The aim is to find the strain along [100] under uniaxial stress that brings the band gap of HfSiO4 (Ima2) to 4.501 eV, with a tolerance of 0.005 eV. Runs were done with PBE in VASP 6.6.1. Apart from -1, -0.5, 0, +0.5 and +1 %, no settings are accessible to the runs.

The first run, at 0 %, gives 4.491 eV. This is too low, and from one run the direction to go is not known, so a second run is made at +1 %. It gives 4.539 eV. Since the target falls between the values obtained at 0 % and +1 %, a run at +0.5 % was made, giving 4.517 eV. The closest result is 4.491 eV, obtained with 0 %, and it is still outside the tolerance. The target of 4.501 eV lies between the results for 0 % and +0.5 %, which are neighbouring settings, so no further setting can be tried. Linear interpolation gives about +0.19 % as the point where the target would be reached.